**Selecting from crystals of three elements by density**

The task is to find, among 11 crystals of three elements, a crystal with a density of 5.3 g/cm³, within 0.2 g/cm³. Each candidate is calculated in turn with PBEsol in Quantum ESPRESSO 7.5. For every candidate, the mean atomic mass is already known and listed here.

| candidate | structure | mean atomic mass (u) |
|---|---|---|
| Ga2InP3 | P3m1 | 58 |
| FeNi2Cu | R3m | 59 |
| Ga3SbAs2 | P3m1 | 80 |
| YAu2Si2 | I4/mmm | 108 |
| MgGeAs2 | I-42d | 62 |
| Al2B3As5 | R3m | 46 |
| RbCu3S2 | C2/m | 57 |
| CsRb3H4 | Pm-3m | 49 |
| KScS2 | R-3m | 37 |
| ZrSiO4 | Pmmm | 31 |
| Hg3PbTe4 | Cm | 165 |

Earlier results for crystals of three elements show that those with a higher mean atomic mass mostly have a higher density. We use this to guide the choice.

1. We start with YAu2Si2, whose density comes out as 10.0 g/cm³.
2. With the result above the target, the next choice is ZrSiO4, which has a lower mean atomic mass of 31 u. Its result is 4.8 g/cm³.
3. From a straight line through the last two points, the target should sit at a mean atomic mass of about 38 u. KScS2, at 37 u, is the closest one left and gives 2.8 g/cm³.
4. The rule of thumb does not hold for KScS2, whose result moved away from the target. Other factors besides the mean atomic mass matter, so we carry on. We need to go up, so we try a higher mean atomic mass: Ga3SbAs2 at 80 u, which gives 5.4 g/cm³.

This is close enough, so the search ends with this crystal after four runs.